Finding the share of Cl replaced by I that gives CrCl3 (single layer) a chosen lattice parameter a

We look for the share of Cl replaced by I at which CrCl3 (single layer) has a lattice parameter a of 6.04 Å, within 0.05 Å, using PBE in Quantum ESPRESSO. The set of possible settings is limited to 0, 16.7, 66.7, 83.3 and 100 %.

Starting at 16.7 %, we get 6.27 Å. Too high so far, and with one point the direction is unknown. The run at 66.7 % gives 6.76 Å. That moved away from the target. We go to the other side instead, to 0 %, and get 6.06 Å. That is within the tolerance, which ends the search after three runs.

For reference, here are all the runs in the order they were carried out.

| share replaced (%) | a (Å) |
|---|---|
| 16.7 | 6.27 |
| 66.7 | 6.76 |
| 0 | 6.06 |